Question: what strain along [110] under uniaxial stress gives GaInCu2S4 (I-4) a uniaxial stress of 0.93 GPa, within 0.10 GPa? Runs at several settings with r2SCAN in the unnamed plane-wave code answer it. Only the following settings can be run: -1.5, -0.75, +0.75 and +1.5 %.

The first run, at +1.5 %, gives 1.30 GPa. The value so far is too high. Since more stretching needs more tensile stress, the next setting should lie on the side that corrects this, so the next run uses +0.75 %. It gives 0.66 GPa. The best that the available settings offer is +0.75 %, with 0.66 GPa, and that is still outside the tolerance. The target 0.93 GPa lies between the results for the neighbouring settings +0.75 % and +1.5 %. A straight line through those two results crosses the target at about +1.07 %.